# Search for the biaxial strain in the (100) plane that gives BaClF (P4/nmm) the wanted effective hole mass

At which biaxial strain in the (100) plane does the effective hole mass of BaClF (P4/nmm) reach 1.446 mₑ, within 0.006 mₑ? This was determined with AM05 calculations in SIESTA. Only the settings -1.5, -1, -0.5 and 0 % were accessible in the calculations.

The first run, at 0 %, gives 1.562 mₑ. At the outermost setting the value already exceeded the target, which leaves settings on one side only. Of these, -0.5 % is run next, with a result of 1.528 mₑ.

The linear estimate based on the last two runs is about -1.71 %. Running at the nearest available setting, -1.5 %, yields 1.443 mₑ. Since this is within the tolerance, no further runs are needed, and the search is complete after three runs.